Calculations with PBE+D4 in CP2K 2026.2 are made, candidate by candidate, to find which of 9 crystals that contain aluminium reaches a minimum optical phonon frequency of 111.04 cm⁻¹ within 3.00 cm⁻¹. The table below lists the bulk modulus of each candidate, taken from earlier calculations.

| candidate | bulk modulus (GPa) |
|---|---|
| Al3AsP2 (Imm2) | 83 |
| Al3SbAs2 (I-4m2) | 65 |
| Al2SeS (P-6m2) | 35 |
| Al4BiSb3 (P-4m2) | 51 |
| AlIn2AsP2 (P3m1) | 67 |
| AlBBiAs (P3m1) | 72 |
| Al3InSb2As2 (Amm2) | 58 |
| Al3SbAsP (Cm) | 70 |
| Al3AsP2 (I-4m2) | 83 |

Among crystals that contain aluminium, a higher bulk modulus has mostly gone with a higher minimum optical phonon frequency in earlier results. The choice of candidate is guided by this. Calculation of the first candidate, Al3SbAsP, yields 75.78 cm⁻¹. As the last value lies below the target, Al3AsP2 (Imm2), with a higher bulk modulus of 83 GPa, follows. It yields 109.23 cm⁻¹. The target of 111.04 cm⁻¹ is met, so this is the crystal that was looked for.